This page follows a search among 12 crystals that contain titanium for a density of 6.7 g/cm³, within 0.1 g/cm³. Each candidate gets its own SevenNet-0 calculation in SevenNet. For each candidate we already know the mean atomic mass, as listed below.

| candidate | mean atomic mass (u) |
|---|---|
| La2TiBiO6 (P4/mmm) | 63.1 |
| Ti4V2CN (P-3m1) | 39.9 |
| TiTaP2 (P4/mmm) | 72.7 |
| CaTiO3 (cubic perovskite) | 27.2 |
| Ca2TiSnO6 (Fm-3m) | 34.3 |
| SrTi2SnO6 (Fm-3m) | 39.8 |
| Hf2TiMoSi8 (P2) | 60.5 |
| TiNi2O4 (spinel) | 32.7 |
| ZrTiPb2O6 (Amm2) | 64.9 |
| BaSrHfTiO6 (I-4) | 54.7 |
| KTi2BiO6 (Fm-3m) | 44.0 |
| Sr2HfTiO6 (Fm-3m) | 49.8 |

Among crystals that contain titanium, a higher mean atomic mass mostly goes with a higher density, according to earlier results. This guides which candidate we try. We start with Ti4V2CN, which gives 5.0 g/cm³. We need a higher result, so we take La2TiBiO6, with a higher mean atomic mass of 63.1 u. The calculation gives 6.9 g/cm³. From the last two points, a straight line gave about 60.7 u for the mean atomic mass at the target. Hf2TiMoSi8, with 60.5 u, was nearest among those left and gave 6.7 g/cm³. So this crystal is the one we look for, found after three runs.